Among 10 crystals that contain ruthenium, we looked for one with a density of 11.678 g/cm³, allowing 0.200 g/cm³, and evaluated the candidates one by one with PBEsol in GPAW 26.7.0.

Below, each candidate is shown with its known mean atomic mass.

```
candidate   structure  mean atomic mass (u)
CoRu             R-3m                  80.0
AlNiRuW         F-43m                  92.6
PtRuW2           Pmm2                 166.0
CeRu2Si2       I4/mmm                  79.7
CuRu2          I4/mcm                  88.6
SrRu2PbO6       I-42m                  59.3
Ru2SnSeS2          Pc                  77.3
TaAlCoRu         P4mm                  92.0
Al3NiCuRu        Amm2                  50.7
FeRu3      Cu3Au type                  89.8
```

Among crystals that contain ruthenium, a higher mean atomic mass has mostly gone with a higher density in earlier results, and this guides which candidate to try.

Starting with PtRuW2, we obtain 18.647 g/cm³.

The result exceeds the target, so the next choice was AlNiRuW, with its lower mean atomic mass of 92.6 u. It gives 11.613 g/cm³.

That is close enough to the target, 11.678 g/cm³, and the search ends with this crystal after two runs.